## Screening crystals that contain zinc by volume per atom

The question is which of 14 crystals that contain zinc reaches a volume per atom of 11.404 Å³, to within 0.500 Å³. Each candidate is calculated separately with PET-OMAD-S, using UPET.

Below, the candidates are listed together with their mean atomic mass, which is known beforehand.

| candidate | mean atomic mass (u) |
|---|---|
| ZnCuS2 (P-4m2) | 48.26 |
| Zn2Cd4Se3S3 (Pm) | 76.12 |
| MgZn3Se2S2 (Cm) | 55.31 |
| Ca2ZnWO6 (P2_1/c) | 42.54 |
| ZnTe (rock salt) | 96.49 |
| InGaZnO4 (R3m) | 44.85 |
| CaZn2BiAs (P3m1) | 90.95 |
| ZnCdTe2 (I4/mcm) | 108.25 |
| Y3ZnTl2 (P-3m1) | 123.48 |
| ZnSnN2 (Pca2_1) | 53.03 |
| LiZnPt6 (P4/mmm) | 155.35 |
| Zn4TeSe2S (P-42m) | 72.39 |
| Zn2TeSe (Cm) | 84.33 |
| Zn5Se2S3 (I-4m2) | 58.10 |

To decide which candidate to try, we use what is known about crystals that contain zinc. Earlier results show that those with a higher mean atomic mass mostly have a larger volume per atom. Starting with Zn2TeSe, we obtain 25.079 Å³. To lower the result, we choose a lower mean atomic mass. The candidate InGaZnO4 (44.85 u) gives 11.698 Å³. No further crystals need to be checked, because this result is within the tolerance. This crystal is the one that was looked for.